**Locating a desired formation energy among crystals that contain aluminium**

To find a crystal among 16 crystals that contain aluminium with a formation energy of -1.55 eV/atom to within 0.10 eV/atom, sequential PBEsol calculations were carried out in VASP 6.6.1. Values of the mean nearest-neighbour distance from earlier calculations were available for all candidates and are given below.

```
candidate	structure	mean nearest-neighbour distance (Å)
Hf2Al3Rh	R-3m	2.70
AlInSn4P2	P-6m2	2.80
LaAlSe3	P6_3/mmc	2.57
Al3Ga3As4P2	Cm	2.40
Ti4Al3Cu	I4/mmm	2.77
Mg2TaAlO6	Fm-3m	2.02
Al2O3	I4/mmm	1.77
Al2GaBP3N	Amm2	1.96
AlIn3Pt2	Cmmm	2.65
Al2CuRh	P4/mmm	2.57
YScAl2N4	C2/m	2.11
Al2CuAg	P-6m2	2.61
ScAl5Ag6O12	P-31m	1.97
Zn2AlAgS4	I-42m	2.31
Sr4TaNbAl2O12	I4/mmm	2.08
Sc6AlGaC2	P4/mmm	2.41
```

Candidates were chosen according to earlier findings for crystals that contain aluminium, in which a larger mean nearest-neighbour distance mostly accompanied a higher formation energy.

The calculation for Al2CuRh, the first candidate, yielded -0.66 eV/atom. This result was too high, so a crystal with a smaller mean nearest-neighbour distance was taken next: Zn2AlAgS4, with 2.31 Å, gave -0.78 eV/atom. The value lay above the target, and the search moved to a smaller mean nearest-neighbour distance. The candidate Sr4TaNbAl2O12, with a mean nearest-neighbour distance of 2.08 Å, gave -3.12 eV/atom. Drawing a straight line through the last two results gave an estimated mean nearest-neighbour distance of about 2.23 Å. The closest remaining candidate was YScAl2N4, with 2.11 Å, which gave -1.53 eV/atom. This value fell within the tolerance, so the crystal was accepted and the search was concluded.